## Setting the lattice parameter b of CoPd3Si2Ge2 (Pm) by way of the pressure

The question is at what pressure the lattice parameter b of CoPd3Si2Ge2 (Pm) equals 3.2615 Å, give or take 0.0050 Å. Each run is a PET-OMat-S calculation in UPET 0.3.1. Keep in mind that runs are restricted to 0, 3, 6 and 9 GPa.

The search begins at 6 GPa, with a result of 3.2997 Å. So far the result is too high. We know that pressure usually shortens the lattice parameters. That points to 9 GPa, which gives 3.2638 Å. That matches 3.2615 Å within the tolerance, so no more runs are needed.